The lattice parameter b of Si2Sn (Cm) is to be brought to 3.8870 Å, within 0.0100 Å. The required share of Sn replaced by C is found by runs with PBEsol, done in GPAW. Only the settings 0, 8.33, 12.5 and 25 % are available for runs.

At 12.5 %, a first value of 4.0052 Å is obtained. This is too high. From one run, the direction is not known. So a second run is made at 0 %. It gives 4.1042 Å. By a linear estimate, about 27.4 % is needed. This is rounded to 25 %. There, 3.8920 Å is obtained. The target of 3.8870 Å is therefore reached within the tolerance. The search stops here.